This section looks for the biaxial strain in the (0001) plane that gives ZrSe2 (CdI2 type) a band gap of 0.334 eV, allowing a tolerance of 0.010 eV. The calculations were carried out with r2SCAN+D3(BJ) in GPAW. The calculations were limited to the settings -2.25, -1.5, -0.75 and 0 %. Any answer therefore refers to one of these values rather than to a point in between.

The search began with a run at 0 %, giving 0.582 eV. The first run used the setting at one end of the available range, and the value it gave was too high. This meant that only the settings on one side of it were left to try, so the next run used -1.5 %, which gave 0.448 eV.

The last two runs, joined by a straight line, point to about -2.78 %. At -2.25 %, the closest setting to that, the value is 0.332 eV. As this falls within the tolerance, no further runs were needed.